Which of 12 crystals of space group R3m reaches a minimum direct gap of 2.0 eV, within 0.1 eV? We answer by computing candidates in turn with HSE03 in VASP. Structural relaxation preceded these calculations and used r2SCAN. The mean atomic mass is already known for every candidate, as listed below.

| candidate | mean atomic mass (u) |
|---|---|
| In7As6P | 92 |
| Be4CdSe2S3 | 40 |
| AlGaIn3P5 | 60 |
| Al3GaInP5 | 42 |
| AlGaIn2As4 | 78 |
| AlGaIn2P4 | 56 |
| Cd2SeS | 84 |
| Mg4CdSe2S3 | 46 |
| ZnPbTeS | 108 |
| GaIn4AsP4 | 73 |
| AlGaIn2Sb4 | 102 |
| Zn4CdSe2S3 | 63 |

In earlier results for crystals of space group R3m, a higher mean atomic mass usually accompanies a smaller minimum direct gap. Candidates are chosen with this in mind. We compute AlGaIn2P4 first and obtain 1.5 eV. This falls short of the target. The next candidate has a lower mean atomic mass. We choose Al3GaInP5, with 42 u, which yields 2.0 eV. With this result inside the tolerance, the search identifies this crystal and stops.